For GaP (zinc blende), we vary the pressure and calculate the longitudinal speed of sound with PBEsol in Quantum ESPRESSO until it meets 6.53 km/s, within 0.02 km/s. The available runs cover 0, 2, 4 and 8 GPa and no other settings.

The first run, at 0 GPa, gives 6.12 km/s.

The opening run at the extreme setting falls short of the target. This leaves settings on one side only, and 2 GPa comes next, with a result of 6.24 km/s.

A linear estimate from the last two runs puts the target near 6.8 GPa. We run at 8 GPa, the closest available setting, and obtain 6.53 km/s.

This value falls within the tolerance, and the search concludes.

The runs described above appear below in the order in which they were carried out.

| pressure (GPa) | longitudinal speed of sound (km/s) |
|---|---|
| 0 | 6.12 |
| 2 | 6.24 |
| 8 | 6.53 |